At which biaxial strain in the (001) plane does the band gap of Zr2HfGeO8 (I-4) come to 4.09 eV, within 0.01 eV? The question was answered with PBEsol calculations carried out in GPAW. Runs are available at -1, -0.5, 0, +0.5 and +1 % and at no other settings, which means the setting in question can only be one of these.

A first calculation at 0 % yields 4.17 eV.

Since the value is too high and one run cannot indicate the direction, a second calculation is carried out at +0.5 %, with a result of 4.14 eV.

Drawing a straight line through the two most recent points puts the target at roughly +1.33 %, and the run at +1 %, the nearest available setting, yields 4.09 eV.

The result is within the tolerance of the target, which concludes the search.